Starting from 10 crystals that contain platinum, candidates were calculated one by one with r2SCAN in GPAW 26.7.0 to find one with a minimum optical phonon frequency of 74 cm⁻¹, within 4 cm⁻¹. For each candidate, the mean nearest-neighbour distance from earlier calculations is given here.

```
candidate,mean nearest-neighbour distance (Å)
Al2CoPt (Heusler),2.58
NaPt2 (cubic Laves),2.81
LiAl2Pt (Heusler),2.62
CuAgPt2 (P4/mmm),2.74
InCuPt (half-Heusler),2.58
LiInPtSn (F-43m),2.87
LiCdPtSn (F-43m),2.84
PtIr (R-3m),2.74
Co3Pt (Cu3Au type),2.59
CaPt2 (cubic Laves),2.87
```

Among crystals that contain platinum, a larger mean nearest-neighbour distance mostly went with a lower minimum optical phonon frequency in earlier results, and the search made use of this. The search began with CaPt2, whose minimum optical phonon frequency came out as 69 cm⁻¹. Since the value was too low, NaPt2 was calculated next, as its mean nearest-neighbour distance of 2.81 Å was smaller. The result was 76 cm⁻¹. The search ended here, since this crystal was the one being looked for.